Finding the share of S replaced by Se that gives LuS (rock salt) a chosen density

We look for the share of S replaced by Se at which LuS (rock salt) has a density of 8.82 g/cm³, within 0.03 g/cm³, using PBE in the unnamed code. The set of possible settings is limited to 0, 25, 50, 75 and 100 %.

The first run, at 75 %, gives 9.27 g/cm³. The result lies too high. A single run shows no direction, so we add one at 50 %, giving 9.12 g/cm³. A straight line through the two latest results hits the target at about 0 %. The closest setting is 0 %, with a result of 8.81 g/cm³. That is close enough to the target of 8.82 g/cm³, and the search stops.